# Tuning the strain normal to the plane of Ta2NbWMo2 (Cmm2) by changing the biaxial strain in the (100) plane

For Ta2NbWMo2 (Cmm2), we looked for the biaxial strain in the (100) plane at which the strain normal to the plane was -0.59 %, give or take 0.08 %. We ran PBEsol in the unnamed plane-wave code at one setting after another. We restricted ourselves to -1, -0.5, +0.5 and +1 %, because no calculations could be carried out at any other setting.

Our first run was at +1 %. It gave -0.83 %.

We were too low at this stage. Since a crystal that is stretched in a plane usually gets thinner across it, we moved to +0.5 %, on the side that should correct this. That run gave -0.42 %.

The results for +0.5 % and +1 % lay on either side of the target of -0.59 %, but each was outside the tolerance. Because +0.5 % and +1 % were adjacent settings, the search stopped here. The nearest result came from +0.5 %, at -0.42 %. Interpolating linearly, we found that the target would be met at about +0.71 %.